Screening crystals that contain scandium for a target band gap

This entry records a search among 13 crystals that contain scandium for one with a band gap of 6.1 eV, within 0.2 eV. Candidates are calculated one after another with LDA, using GPAW. The crystal structures were relaxed beforehand with PBEsol. The candidates are listed below with their mean atomic mass, which is already known.

| candidate | structure | mean atomic mass (u) |
|---|---|---|
| ScGaIn2O6 | R3 | 44 |
| ScGaIn2Sb4 | P3m1 | 104 |
| YSc3O6 | R3 | 32 |
| ScGaCu2O4 | C2/m | 38 |
| LaYScAlO6 | R3 | 40 |
| Sc2Cu2SeS3 | C2 | 49 |
| Sc4HgPb | P-6m2 | 98 |
| ScF3 | ReO3 type | 25 |
| Ba2ScTaO6 | Pmm2 | 60 |
| ScZr3Hf4Si4Ge4 | Cm | 90 |
| Sc4CdPb | P-6m2 | 83 |
| ScAl4InN6 | Cm | 29 |
| ScTaGe2O8 | I-4m2 | 42 |

In earlier results for crystals that contain scandium, those with a higher mean atomic mass have mostly had a smaller band gap. This trend, which holds for crystals that contain scandium, is used to guide the choice. First, LaYScAlO6 is calculated: 4.3 eV. The result falls short of the target, so a crystal with a lower mean atomic mass is needed. ScAl4InN6, with 29 u, gives 2.5 eV. The result for ScAl4InN6 moved away from the target, against the rule of thumb, so the mean atomic mass is not all that counts. As the result is too low, the search moves to a lower mean atomic mass, choosing ScF3 (25 u). This gives 6.0 eV. This is the crystal being sought, so the search ends here.